From 10 crystals of space group R-3m that contain silver, a crystal with a longitudinal speed of sound of 5.24 km/s, within 0.09 km/s, was sought. Each candidate was calculated individually with PET-OMat-S in UPET 0.3.1. Previously calculated values of the volume per atom for the candidates are summarised below.

| candidate | volume per atom (Å³) |
|---|---|
| AlCoAg2 | 15.62 |
| Na3Ag3As2 | 23.91 |
| Al4Ni2AgRu | 13.49 |
| ZrAg | 20.22 |
| AgPt | 16.39 |
| SrGaAg2 | 25.19 |
| NiAgRu2 | 14.01 |
| NiAg | 14.21 |
| Al2Co2Ag | 13.88 |
| VAgTe2 | 24.20 |

The choice was guided by earlier results for crystals of space group R-3m that contain silver, in which a larger volume per atom mostly went with a lower longitudinal speed of sound.

1. For AlCoAg2, the first crystal calculated, the result was 4.38 km/s.
2. Since the value fell short of the target, the next candidate had a smaller volume per atom. This was Al4Ni2AgRu (13.49 Å³), which gave 5.80 km/s.
3. A linear estimate from the two most recent results put the target near a volume per atom of 14.33 Å³. The closest remaining candidate was NiAg, with 14.21 Å³, which yielded 4.54 km/s.
4. From the last two results, a straight line indicated a volume per atom of about 13.81 Å³. Of the crystals not yet calculated, Al2Co2Ag (13.88 Å³) was closest and gave 5.30 km/s.

With this result, the crystal that was looked for had been found.